This search looks for the share of P replaced by As that gives InP (wurtzite) a density of 4.656 g/cm³, within 0.040 g/cm³. All runs use PET-OMat-S in UPET. Only a fixed set of settings is available for runs, namely 0, 25, 50, 75 and 100 %.

We start at 100 % and get 5.306 g/cm³.

The first run already used the setting at one end of the range, and the result came out too high. That leaves only the settings on one side, so the next run uses 75 %, which gives 5.144 g/cm³.

Right direction, but still short of the target. We continue to 50 % and get 4.970 g/cm³.

A straight line through the last two runs reaches the target at about 5 %. The nearest available setting is 0 %, which gives 4.577 g/cm³.

The target sits between 0 % and 50 %, so we go to 25 % and get 4.782 g/cm³.

Between the neighbouring settings 0 % and 25 %, the result passes 4.656 g/cm³, but neither run is close enough to count. The best we have is 0 %, with 4.577 g/cm³. If the result changed linearly between the two, the target would be reached at about 10 %.